The goal is an electron affinity of 3.875 eV, within 0.030 eV, among 12 films that contain tellurium. We calculate candidates one by one with PBEsol in VASP.

We start from the band gap of each candidate, which earlier calculations provide. These values appear in the table below.

| candidate | crystal structure | film | band gap (eV) |
|---|---|---|---|
| Pb2TeSe(11-20) | R-3m | 8.9 Å | 0.9 |
| MgCdTeS(11-20) | R3m | 4.3 Å | 2.6 |
| Mg3Te2S(11-20) | P3m1 | 6.5 Å | 2.4 |
| ReMoTe2S2(110) | Imm2 | 10.1 Å | 0.2 |
| ZrInAgTe3(010) | P2_1/m | 8.2 Å | 0.7 |
| Zn5Te4Se(11-20) | R3m | 8.5 Å | 1.7 |
| HgCdTe2(100) | Pmn2_1 | 6.9 Å | 1.4 |
| BiSb3Te5Se(010) | Cm | 8.5 Å | 0.7 |
| SnPb2Te2Se(10-10) | P-3m1 | 15.4 Å | 0.4 |
| Cd4TeSeS2(010) | Cm | 6.4 Å | 1.8 |
| Cd4HgTe4Se(100) | Imm2 | 4.5 Å | 1.8 |
| GaAgTe2(110) | I-42d | 4.5 Å | 1.8 |

For films that contain tellurium, earlier results link a larger band gap to a smaller electron affinity in most cases, and we pick candidates accordingly.

We start with Mg3Te2S(11-20), which gives 3.314 eV.

We need a higher result, so we take HgCdTe2(100), with a smaller band gap of 1.4 eV. The calculation gives 3.876 eV.

This is the crystal we look for, and no further candidates are needed.